Which of 12 crystals of three elements has a minimum direct gap of 1.162 eV, within 0.200 eV? Candidates are calculated one after another with PBE, run in FLEUR. A separate PBEsol relaxation preceded these calculations.

Each candidate's mean atomic mass is known from the start. The values are as follows.

| candidate | structure | mean atomic mass (u) |
|---|---|---|
| Sr3PCl3 | Pm-3m | 57.17 |
| CaZnTe2 | R-3m | 90.16 |
| K2SnCl6 | Fm-3m | 45.51 |
| LuTaO4 | Cmmm | 69.99 |
| LiMgF3 | cubic perovskite | 17.65 |
| CuBiO2 | Pnma | 76.13 |
| MgSnO3 | cubic perovskite | 38.20 |
| Sc2GaN3 | P3m1 | 33.61 |
| CsBrF6 | R-3 | 40.85 |
| LiAu7O4 | C2/m | 120.81 |
| Ga3AlN4 | P-43m | 36.52 |
| CsLuF4 | R-3m | 63.98 |

Among crystals of three elements, a higher mean atomic mass has mostly gone with a smaller minimum direct gap in earlier results. The choice is guided by this.

The first candidate is LiMgF3, with a minimum direct gap of 6.457 eV. Since the last value exceeds the target, a candidate with a higher mean atomic mass is chosen. CaZnTe2 (90.16 u) gives 1.125 eV. The crystal sought has been found.